Locating a target isotopically pure lattice thermal conductivity at 300 K among crystals of space group Imm2

One candidate at a time, the isotopically pure lattice thermal conductivity at 300 K of 12 crystals of space group Imm2 is calculated with r2SCAN in the unnamed code until one lies within 2 W/(m K) of 49 W/(m K). The following table gives the mean atomic mass of each candidate, which is already known.

| candidate | mean atomic mass (u) |
|---|---|
| MgCd2SeS2 | 65.37 |
| Ga2In3P5 | 63.88 |
| Al5AsP4 | 33.37 |
| Ga5Sb3As2 | 86.37 |
| Cu2SnS3 | 57.00 |
| AlGaInSb3 | 96.13 |
| In5Sb3As2 | 108.92 |
| AlGaInP3 | 50.74 |
| Cd2HgTe3 | 134.70 |
| In5AsP4 | 77.29 |
| Ga2InAs3 | 79.84 |
| Ga5AsP4 | 54.74 |

The choice draws on earlier results for crystals of space group Imm2: those with a higher mean atomic mass mostly show a lower isotopically pure lattice thermal conductivity at 300 K.

For Cd2HgTe3, the first candidate, the isotopically pure lattice thermal conductivity at 300 K comes out as 2 W/(m K). The value lies below the target, so the search turns to a lower mean atomic mass and takes Cu2SnS3, at 57.00 u. This gives 6 W/(m K). This is too low, so a crystal with a lower mean atomic mass is next: AlGaInP3, with 50.74 u. It gives 35 W/(m K). With the result too low, Al5AsP4 is chosen for its lower mean atomic mass of 33.37 u. It yields 49 W/(m K). That value lies close enough to 49 W/(m K), and this crystal ends the search after four runs.